Question: at which strain along a shortest lattice vector under uniaxial stress does the band gap of Mo2Se3S (single layer) reach 1.05 eV, within 0.01 eV? Calculations with GFN1-xTB in tblite 0.8.0 answer it. Runs are available only at 0, +1, +2 and +4 %.

First run: 0 %, giving 1.28 eV.

First run: extreme setting, value too high. Remaining settings lie on one side. Run at +1 % gives 1.22 eV.

By a straight line through the last two results, the target lies near +3.8 %. So the next run is at +4 %. It gives 1.05 eV.

This meets the target of 1.05 eV. No further runs.